Tuning the strain along [010] under uniaxial stress to reach a chosen volume per atom for GeSnSe4 (P2_1/c)

For GeSnSe4 (P2_1/c), the question was which strain along [010] under uniaxial stress would bring the volume per atom to 24.74 Å³, within 0.02 Å³. Runs with LDA in VASP were made to settle it. Runs could be carried out only at -0.8, 0, +0.8 and +1.6 %, so the search was restricted to these settings.

A first run was made at 0 %. It gave 24.90 Å³. At this stage the value was too high. It is known that stretching a crystal usually gives it more volume. The search therefore continued with -0.8 %, and the result was 24.74 Å³. With the result inside the tolerance around the target of 24.74 Å³, the search finished after two runs.